This section determines the pressure required for LiAl (Fd-3m) to reach a mean nearest-neighbour distance of 2.63 Å within 0.01 Å. All runs were performed in VASP 6.6.1 at the RPBE level. The runs are restricted to the settings 0, 5, 10, 15 and 20 GPa.

An initial calculation at 0 GPa resulted in 2.77 Å. As the result is too high and pressure usually brings the atoms closer together, the search was moved accordingly. With 5 GPa, 2.69 Å was obtained.

A straight line through the last two runs reaches the target at about 8.8 GPa. The nearest available setting, 10 GPa, gave 2.63 Å. The required value of 2.63 Å is reproduced within the tolerance. No further settings were tried.

A complete list of the runs, in the order in which they were performed, is given in the table below.

| pressure (GPa) | mean nearest-neighbour distance (Å) |
|---|---|
| 0 | 2.77 |
| 5 | 2.69 |
| 10 | 2.63 |